### Finding the pressure that gives CdS (wurtzite) a chosen elastic constant C12

The task is to find the pressure at which the elastic constant C12 of CdS (wurtzite) reaches 82.1 GPa, within 2.0 GPa. We answer this with PBEsol calculations in VASP. The workflow can run calculations only at 0, 1.5, 3, 4.5 and 6 GPa.

We start at 1.5 GPa and obtain 60.4 GPa. Since the result is too low and a single point says nothing about the direction, we add a run at 3 GPa, which gives 67.8 GPa.

Fitting a straight line to the last two runs places the target at about 5.9 GPa. We take 6 GPa, the nearest available setting, which yields 83.4 GPa. With that, the target is reached within the tolerance and the workflow stops.